On locating a prescribed density among crystals of space group R3 that contain silicon

One of 14 crystals of space group R3 that contain silicon with a density of 8.225 g/cm³, within a tolerance of 0.300 g/cm³, is sought. The candidates are calculated in turn with PET-MAD-S 1.6, using UPET. The following table gives the mean atomic mass of the candidates, which is available before any calculation is made.

| candidate | mean atomic mass (u) |
|---|---|
| Ru4SiSn3 | 99 |
| Cd2SiGeO6 | 42 |
| Ru4SiGe3 | 81 |
| Al3Pd4Si | 67 |
| Co3NiSi4 | 43 |
| Zr3Si3N8 | 34 |
| Si7Ge | 34 |
| Ru4SiPb3 | 132 |
| MgCdSiGeO6 | 33 |
| Mg2TiSiO6 | 22 |
| Ni3PtSi4 | 60 |
| Co3PdSi3Ge | 55 |
| Ga3Pd4Si | 83 |
| Si7C | 26 |

In earlier results for crystals of space group R3 that contain silicon, the density mostly rises with the mean atomic mass, a higher mean atomic mass going with a higher density. This trend guides the selection.

1. The search begins with Co3NiSi4, and its density is found to be 6.820 g/cm³.
2. This result is too low, so a crystal with a higher mean atomic mass is taken next: Co3PdSi3Ge, with a mean atomic mass of 55 u. It gives 7.766 g/cm³.
3. A straight line through the last two points meets the target at a mean atomic mass of about 61 u. The candidate nearest to this among those left is Ni3PtSi4 (60 u), which gives 8.325 g/cm³.

With this, the crystal that was sought has been found.